**Picking one of the crystals that contain aluminium by its formation energy**

The task: among 11 crystals that contain aluminium, find one whose formation energy is -1.456 eV/atom, within 0.050 eV/atom. We run PBEsol in VASP 6.6.1 for one crystal at a time.

Earlier calculations give the volume per atom of each candidate. Here they are.

```
candidate,structure,volume per atom (Å³)
Al2In5SbAs6,Imm2,27.43
ScAlGa2P4,I2_12_12_1,21.50
Al3GaSb3As,Amm2,27.61
AlGaAu,P4mm,17.91
AlIn4As5,Cm,27.05
Al3B2P5,R3m,16.80
Al2CuAuSe4,I-4,22.55
Ti4AlN5,R-3m,9.14
AlGa2AsP2,I-4m2,21.06
BaHfAl6Ni4,P6/mmm,15.91
Y2AlGa3N6,P3m1,10.85
```

Among crystals that contain aluminium, a larger volume per atom mostly goes with a higher formation energy, according to earlier results. That helps us pick the next candidate. We start with BaHfAl6Ni4. The result is -0.361 eV/atom. The result is too high. We move to a smaller volume per atom and take Ti4AlN5 (9.14 Å³). It gives -1.814 eV/atom. A linear estimate through the last two points gives a volume per atom of about 10.81 Å³. Among the remaining crystals, Y2AlGa3N6 is nearest (10.85 Å³). We get -0.803 eV/atom. After three runs, the search stops here without a match. The results so far, read together with the rule that guided the search, put the wanted volume per atom between 9.14 Å³ and 10.85 Å³. None of the untried candidates falls in that range. The closest result was for Ti4AlN5, at -1.814 eV/atom.